# Search for a prescribed mean nearest-neighbour distance among crystals of space group I4/mmm that contain silicon

Among 10 crystals of space group I4/mmm that contain silicon, we seek one with a mean nearest-neighbour distance of 2.458 Å ± 0.010 Å, computing candidates in turn with PET-OMat-S using UPET. The table gives the known mean atomic mass of every candidate.

```
candidate  mean atomic mass (u)
YPt2Si2                  107.05
Co2NiSi6                  38.34
TaSi2                     79.04
YNi2Si2                   52.49
ScNi2Si2                  43.70
HfMo2Si2                  85.31
LaNi2Si2                  62.49
TiCo2Si2                  44.38
NiSi2                     38.29
Si2Sn                     58.29
```

For crystals of space group I4/mmm that contain silicon, earlier results link a higher mean atomic mass mostly to a larger mean nearest-neighbour distance. This guides the selection.

For TaSi2, the first candidate, the mean nearest-neighbour distance is 2.687 Å. Since the value lies above the target, we turn to ScNi2Si2, whose mean atomic mass is lower at 43.70 u. It gives 2.406 Å. Joining the last two results by a straight line gives a mean atomic mass of about 50.24 u for the target. YNi2Si2, with 52.49 u, is nearest and gives 2.452 Å. This is the crystal sought, found after three runs.